The search concerns 9 crystals of space group R-3m, and the goal is a band gap of 0.826 eV, within 0.060 eV. With PBE in GPAW, the candidates are calculated one at a time. The structures used here are those obtained from a preceding relaxation with LDA. The following table gives the mean atomic mass, known already, for all candidates.

| candidate | mean atomic mass (u) |
|---|---|
| Li2Zn4PdPt | 72 |
| Rb2Sn2O3 | 65 |
| RbKSn2O3 | 59 |
| AlIr | 110 |
| RbKGe2O3 | 45 |
| KLaO2 | 53 |
| AgBiO2 | 87 |
| ZnAu | 131 |
| RbKPb2O3 | 84 |

Previous results for crystals of space group R-3m indicate that a higher mean atomic mass mostly comes with a smaller band gap. Candidates are chosen with this in mind.

We begin with Li2Zn4PdPt, which gives 0.000 eV. Below the target as it is, this result calls for a crystal with a lower mean atomic mass. The choice falls on KLaO2, with 53 u, which gives 3.773 eV. The linear estimate from the last two results is a mean atomic mass of about 68 u. Closest to this among those left is Rb2Sn2O3 at 65 u, giving 0.845 eV. The crystal sought is therefore this one, found within the tolerance of the target after three runs.